We look for the pressure that brings the Poisson's ratio of ZrB2 (P6/mmm) to 0.1366 (tolerance 0.0007), calculating with PBEsol in Quantum ESPRESSO 7.5. Runs are restricted to 0, 2.5, 5, 7.5 and 10 GPa, and no other settings can be requested.

The first run, at 0 GPa, gives 0.1332. Since the first run already sat at the end of the range and fell short of the target, only settings on one side are left. Next is 5 GPa: 0.1407. A linear estimate from the last two points puts the target near 2.3 GPa. We run at 2.5 GPa, the closest setting, and get 0.1370. With this result inside the tolerance, the search is complete.